The target is a density of 3.5 g/cm³ with a tolerance of 0.2 g/cm³, among 13 crystals of three elements. Calculations use PET-OMAD-S in UPET, one candidate at a time.

The following table gives the mean atomic mass, already known, for each candidate.

\begin{tabular}{lrr}
\hline
candidate & structure & mean atomic mass (u) \\
\hline
TaNb2P3 & P-3m1 & 76.6 \\
Ti2AlMo & Heusler & 54.7 \\
LiAsSe2 & C2/m & 60.0 \\
ZrTa4C5 & Immm & 87.5 \\
B4AsP3 & Cm & 26.4 \\
LaAgO2 & R-3m & 69.7 \\
ZnCd5Te6 & P31m & 116.1 \\
Hg2GeSe4 & I-42m & 112.8 \\
In2BAs3 & Imm2 & 77.5 \\
Ti2SiO6 & C2 & 24.4 \\
Sc2GaN3 & Immm & 33.6 \\
GaAlAs2 & P3m1 & 61.6 \\
Cd2TeSe & Cm & 107.8 \\
\hline
\end{tabular}

In earlier results on crystals of three elements, the density was mostly higher for those with a higher mean atomic mass. This trend guides the choice.

We begin with TaNb2P3. Its density comes out as 8.0 g/cm³. Since the value exceeds the target, we pick Ti2SiO6, with a lower mean atomic mass of 24.4 u. Its result is 2.3 g/cm³. A straight line through the last two results puts the target at a mean atomic mass of about 35.4 u. Of the remaining candidates, Sc2GaN3 comes nearest (33.6 u) and gives 5.3 g/cm³. The last two results, joined by a straight line, point to a mean atomic mass of roughly 28.1 u. Among those left, B4AsP3 is closest at 26.4 u, and its result is 3.6 g/cm³. The result meets the target, so this crystal ends the search.